The task is to find the biaxial strain in the (0001) plane that gives MgHgS2 (R3m) a volume per atom of 23.012 Å³. The result may differ from the target by 0.040 Å³. Each run uses LDA in VASP 6.6.1. Calculations are available only at -3.6, -2.4, -1.2 and 0 %.

A first calculation at 0 % yields 23.317 Å³. The current value is too high. From physics, stretching a crystal usually gives it more volume. The search therefore moves to −2.4 %. This run gives 22.752 Å³.

A straight line through the two latest runs suggests about −1.3 %. The run is made at −1.2 %, the closest available setting. It gives 23.036 Å³. With 23.036 Å³ at −1.2 %, the target is met. The search took three runs.